**Crystals of space group P-3m1 screened by maximum zone-centre phonon frequency without LO shift**

The question was which of 9 crystals of space group P-3m1 had a maximum zone-centre phonon frequency without LO shift of 283 cm⁻¹, within 20 cm⁻¹. It was answered by MACE-MPA-0+D3(BJ) calculations in MACE, one candidate after another. Known values of mean atomic mass for the candidates are listed below.

| candidate | mean atomic mass (u) |
|---|---|
| Bi4As2Se3 | 136 |
| CsNaSeO4 | 43 |
| LaSc2N3 | 45 |
| Bi4Sb2Se3 | 146 |
| In2SeS | 85 |
| Bi4P2Se3 | 126 |
| Li2MgO2 | 14 |
| SrCa2Te3 | 92 |
| Al2SeS | 41 |

Earlier results for crystals of space group P-3m1 showed that those with a higher mean atomic mass mostly had a lower maximum zone-centre phonon frequency without LO shift. This guided the choice of candidates.

The first calculation, for LaSc2N3, gave a maximum zone-centre phonon frequency without LO shift of 596 cm⁻¹. Since the value was too high, SrCa2Te3 was calculated next, as its mean atomic mass of 92 u was higher. The result was 212 cm⁻¹. A linear estimate from the last two results placed the target near a mean atomic mass of 83 u. The closest remaining candidate was In2SeS, at 85 u, which gave 275 cm⁻¹. This crystal met the target of 283 cm⁻¹ and was therefore the one sought.